At which biaxial strain in the (001) plane does Ga4TeSe3 (P2/m) reach a density of 4.92 g/cm³, within 0.02 g/cm³? This is answered with r2SCAN+D3(BJ) calculations in VASP 6.6.1. Only the settings 0, +1.5, +3 and +4.5 % are available for calculation.

Starting at 0 %, the result is 5.13 g/cm³.
The search has so far given a value that is too high. We used the fact that stretching a crystal usually lowers its density to choose the next setting. That setting is +3 %. The result is 4.92 g/cm³.
The target is met within the tolerance. The search ends with this run.